Screening crystals that contain magnesium for a chosen maximum zone-centre phonon frequency without LO shift

Which of 11 crystals that contain magnesium has a maximum zone-centre phonon frequency without LO shift of 386 cm⁻¹, within 10 cm⁻¹? To answer this, we calculate the maximum zone-centre phonon frequency without LO shift of one candidate after another with MACE-MPA-0 in MACE.

We begin from the values of volume per atom found in earlier calculations, which are given for each candidate in the table.

```
candidate,structure,volume per atom (Å³)
MgCdHg8Se10,P3m1,30.6
LaLuMgSe4,I4mm,26.1
MgSnSeC,R3m,22.0
Ba2MgAs2,Cmc2_1,33.3
MgCdSn2S4,Amm2,29.5
BaMgSe2,R-3m,28.4
MgCr2S4,spinel,18.9
MgZn3O4,P-4m2,12.4
BaMgIrO4,I4mm,13.9
Mg4TeSe3,P-43m,28.7
Mg3Cu4O7,R3m,11.9
```

For crystals that contain magnesium, earlier results indicate that the maximum zone-centre phonon frequency without LO shift is mostly lower where the volume per atom is larger. The choice of candidate is guided accordingly. For MgZn3O4, the first candidate, the maximum zone-centre phonon frequency without LO shift is found to be 568 cm⁻¹. The result exceeds the target. We therefore turn to MgSnSeC, whose volume per atom is larger at 22.0 Å³, and obtain 584 cm⁻¹. The rule of thumb fails for MgSnSeC, whose result lies further from the target. Other factors besides the volume per atom must play a part. We continue the search. As the result is too high, we proceed to MgCdHg8Se10, whose volume per atom of 30.6 Å³ is larger. The calculation gives 257 cm⁻¹. A straight line through the last two results puts the target at a volume per atom of about 27.2 Å³. Of the remaining candidates, LaLuMgSe4 comes nearest (26.1 Å³), and it gives 382 cm⁻¹. This crystal is therefore the one sought, and the search ends here.